The question is at which pressure the lattice parameter c of AlGa3B2N6 (Cm) reaches 6.9653 Å, within 0.0040 Å. Calculations with PBEsol in VASP answer it. Each run must use one of the settings 0, 2.5, 5 and 10 GPa.

The search starts at 0 GPa. The value there is 7.0046 Å.

The result up to now is too high. The relevant fact is that pressure usually shortens the lattice parameters. This points toward 5 GPa. At 5 GPa the value is 6.9629 Å.

The tolerance is met. The search is complete after two runs.

A value of exactly 6.9653 Å is expected near 4.71 GPa, by interpolation between the runs.